The search covers 14 crystals of two elements. The goal is a maximum zone-centre phonon frequency without LO shift of 260.62 cm⁻¹, within 10.00 cm⁻¹. Each candidate is calculated in turn with N12 in VASP 6.6.1. For all candidates the mean atomic mass is known in advance.

```
candidate           mean atomic mass (u)
GaSb (zinc blende)                  95.7
Cu3Pd (I4/mmm)                      74.3
Au3Pd (I4/mmm)                     174.3
CaO (rock salt)                     28.0
CaS2 (Immm)                         34.7
NbAs (I4_1md)                       83.9
InAs (zinc blende)                  94.9
K2O (rutile)                        31.4
BaS2 (Immm)                         67.2
VSe2 (rutile)                       69.6
Nb2Mo3 (I4/mmm)                     94.7
PbSe (rock salt)                   143.1
Ta2Mo3 (I4/mmm)                    129.9
SrS2 (Immm)                         50.6
```

The candidates are crystals of two elements. In earlier results for such crystals, a higher mean atomic mass mostly went with a lower maximum zone-centre phonon frequency without LO shift. This rule guides the search. The first calculation, for CaS2, gives 492.72 cm⁻¹. That is too high. The next candidate has a higher mean atomic mass. It is GaSb, at 95.7 u, and it gives 217.47 cm⁻¹. The linear estimate from the last two results is a mean atomic mass of about 86.1 u. Among the remaining candidates, NbAs is nearest, with 83.9 u. The result is 283.89 cm⁻¹. A straight line through the last two results reaches the target at a mean atomic mass near 88.0 u. The closest candidate still left is Nb2Mo3 (94.7 u), which gives 262.69 cm⁻¹. Its value meets the target of 260.62 cm⁻¹. This is the crystal that was looked for.